**Crystals that contain phosphorus: screening by effective electron mass**

Calculations with LDA in SIESTA are made, one candidate after another, to find which of 13 crystals that contain phosphorus reaches an effective electron mass of 0.64 mₑ within 0.01 mₑ.

For each of the candidates, the minimum direct gap is already known from previous calculations and is shown below.

| candidate | structure | minimum direct gap (eV) |
|---|---|---|
| GaP | R-3m | 1.2 |
| Ga2AsP | Cm | 1.2 |
| Al3In2As3P2 | R3m | 1.0 |
| Zn2SiSnP4 | I-4 | 1.4 |
| CsNa2P | Heusler | 1.0 |
| Al4As3P | R3m | 2.1 |
| AlIn2AsP2 | Cm | 1.0 |
| AgPO3 | R-3 | 1.4 |
| B2PN | P-4m2 | 0.4 |
| Li3PO4 | Pnma | 6.0 |
| ZnAlPS | R3m | 2.2 |
| Al3SbAsP | P3m1 | 0.7 |
| ZnInPS | R3m | 0.8 |

Among crystals that contain phosphorus, a larger minimum direct gap has generally gone together with a larger effective electron mass in earlier results, and the search makes use of this.

AgPO3 is calculated first and gives 0.41 mₑ. As the result falls short of the target, the next candidate should have a larger minimum direct gap. ZnAlPS, with 2.2 eV, gives 0.36 mₑ. Against the expected tendency, ZnAlPS lies further from the target. Evidently the minimum direct gap does not determine the result alone. The search proceeds. As the result falls short of the target, the next candidate should have a larger minimum direct gap. Li3PO4, with 6.0 eV, gives 0.64 mₑ. This crystal is the one sought, and the search concludes after three runs.